A search over pressure for a chosen lattice parameter b of TiTa5Ru6 (P2/m)

The aim was to find the pressure at which the lattice parameter b of TiTa5Ru6 (P2/m) reached 4.307 Å, within 0.003 Å. This was done with PET-OMAD-S calculations in UPET. Runs could be performed only at 0, 3, 6 and 12 GPa.

A first run was made at 0 GPa and gave 4.323 Å. At this stage the result was too high. It is known that pressure usually shortens the lattice parameters, so the search moved to 6 GPa. There the value was 4.289 Å.

Drawing a straight line through the last two results placed the target near 2.8 GPa. The closest setting available was 3 GPa, and it gave 4.306 Å. Since this fell within the tolerance, the search stopped after three runs.